**Finding the pressure that gives CsRbSn2Cl6 (P4/mmm) a set lattice parameter c**

We want the pressure at which the lattice parameter c of CsRbSn2Cl6 (P4/mmm) reaches 10.635 Å, within 0.020 Å. SevenNet-0+D3(BJ) calculations in SevenNet answer this. We can run the calculation only at 0, 1, 2, 3 and 4 GPa.

Run one uses 0 GPa and yields 11.090 Å. Our current result is too high. Because pressure usually shortens the lattice parameters, we choose 2 GPa next. That run gives 10.822 Å.

The last two runs give a linear estimate of about 3.4 GPa. We choose 3 GPa, the closest setting, and find 10.711 Å. The linear estimate from the last two runs is about 3.7 GPa. The nearest setting we can use is 4 GPa. The result is 10.623 Å. We are within the tolerance now, and the search stops after four runs.